Calculations with EAM in LAMMPS 22 Jul 2025 were performed for one candidate at a time, to identify which of 11 crystals of space group P4/mmm has a density of 8.07 g/cm³ within 0.30 g/cm³. Each candidate is listed below with its mean atomic mass, which was available before the search.

```
candidate   mean atomic mass (u)
Al3Pt                       69.0
CoNiPt2                    126.9
Fe6CoPt                     73.6
Au6PdPt                    185.4
Fe6CoPt5                   114.1
Fe3Pd2Pt                    95.9
Fe2Co2NiPt                  80.6
AlCoNi6                     54.8
Fe3Co4Pt                    74.8
Fe3Ni                       56.6
FePt                       125.5
```

Within crystals of space group P4/mmm, earlier results link a higher mean atomic mass to a higher density in most cases. The candidates were chosen on this basis. The search starts with Fe6CoPt5, which gives 15.15 g/cm³. The value lies above the target. AlCoNi6, whose mean atomic mass is lower at 54.8 u, was calculated next and gives 7.92 g/cm³. This crystal meets the criterion, and the search stops here.